Here the search is over 11 crystals of space group C2/m that contain nitrogen for a Young's modulus of 290.4 GPa, allowing 10.0 GPa. The calculations are done one at a time with PBEsol in VASP.

For each candidate we already have the formation energy from earlier calculations:

```json
[
  {"candidate": "Mg2HgC3N6", "formation energy (eV/atom)": -0.3041},
  {"candidate": "Y2ScGaN4", "formation energy (eV/atom)": -1.3860},
  {"candidate": "Mg2CdC3N6", "formation energy (eV/atom)": -0.4462},
  {"candidate": "Zn3Si2GeN6", "formation energy (eV/atom)": -0.3192},
  {"candidate": "Sr2SiCN4", "formation energy (eV/atom)": -0.7000},
  {"candidate": "Y2ScInN4", "formation energy (eV/atom)": -1.3876},
  {"candidate": "MgCd2C3N6", "formation energy (eV/atom)": -0.1993},
  {"candidate": "Y2ScAlN4", "formation energy (eV/atom)": -1.6369},
  {"candidate": "K2NaN9", "formation energy (eV/atom)": -0.2215},
  {"candidate": "Sc5InN6", "formation energy (eV/atom)": -1.6955},
  {"candidate": "YScN2", "formation energy (eV/atom)": -1.9221}
]
```

Earlier results show that, for crystals of space group C2/m that contain nitrogen, those with a higher formation energy mostly have a lower Young's modulus. The choice of candidates follows this.

Starting with Mg2CdC3N6, the calculated Young's modulus is 76.5 GPa.

The value is below the target. A crystal with a lower formation energy is needed, so I took Y2ScAlN4 (formation energy of -1.6369 eV/atom), and it gives 286.0 GPa.

So this is the one, and the search ends after two runs.